The question here is at which biaxial strain in the (0001) plane the density of MgCo6Si3Ge3 (P-6m2) reaches 6.76 g/cm³, within 0.02 g/cm³. We answer it with PET-OMat-S calculations in UPET 0.3.1. The set of settings that can be run is fixed to -2.4, -1.2, 0, +1.2 and +2.4 %.

At 0 %, the first calculation comes out at 6.93 g/cm³.

The current result is too high. It is known that stretching a crystal usually lowers its density, so the search continues with +2.4 %. This gives 6.69 g/cm³.

Drawing a straight line through the last two points puts the target near +1.7 %. We run at +1.2 %, the closest setting we can use, and get 6.81 g/cm³.

The search ends without a match. The target 6.76 g/cm³ lies between the results for +1.2 % and +2.4 %, which are neighbouring settings, but neither result is within the tolerance. The closest is +1.2 %, with 6.81 g/cm³. A straight line between the two results reaches the target at about +1.7 %.